Screening crystals that contain cadmium for a target effective hole mass

Calculations with PBEsol in SIESTA are made one candidate at a time to find which of 11 crystals that contain cadmium has an effective hole mass of 0.564 mₑ, within 0.010 mₑ. Earlier calculations give the following values of minimum direct gap for the candidates.

| candidate | minimum direct gap (eV) |
|---|---|
| ZnCd3Se2S2 (R3m) | 0.71 |
| GaCd2AgS4 (Pmn2_1) | 1.17 |
| Ga2CdSiAs4 (I-42m) | 0.32 |
| Cd2SnPb2S5 (R3m) | 0.50 |
| CdS (wurtzite) | 1.27 |
| ZnCdC2O6 (R-3) | 4.22 |
| Cd6TeSe5 (R3) | 0.64 |
| Zn4CdSe4S (Imm2) | 1.29 |
| Zn3Cd2Se2S3 (R3m) | 1.33 |
| Zn5CdS6 (R3m) | 1.74 |
| Cd4TeSe2S (Pm) | 0.50 |

The choice of candidates follows a trend seen in earlier results for crystals that contain cadmium, where a larger minimum direct gap mostly goes with a larger effective hole mass. The calculation for Cd6TeSe5, chosen first, gives an effective hole mass of 0.194 mₑ. The value lies below the target, so Zn5CdS6, whose minimum direct gap is larger at 1.74 eV, is calculated next. It gives 0.566 mₑ. The search ends here, since this crystal meets the target within the tolerance.